For CoNi2RuSi8 (R-3m), the lattice parameter a should be 3.798 Å, within 0.004 Å. Which pressure gives this? PBEsol calculations in CP2K are used to find out. The available settings are 0, 3, 6, 9 and 12 GPa, and no others.

Start at 6 GPa. The result is 3.776 Å. The current value is too low. Physics tells us that pressure usually shortens the lattice parameters. This points to 3 GPa, which gives 3.797 Å. This meets the target 3.798 Å. No further runs are needed.